For Ga4InAs5 (Imm2), which biaxial strain in the (001) plane brings the mean nearest-neighbour distance to 2.508 Å, within 0.001 Å? We calculate it with AM05, using SIESTA. Any run has to use one of -1, 0, +1 and +2 %. Settings in between are not available.

At 0 % the result is 2.490 Å.
The value so far is too low. Since stretching a crystal usually moves its atoms apart, the next setting to try is +2 %, and it gives 2.508 Å.
This is close enough to 2.508 Å, within the tolerance. The search ends after two runs.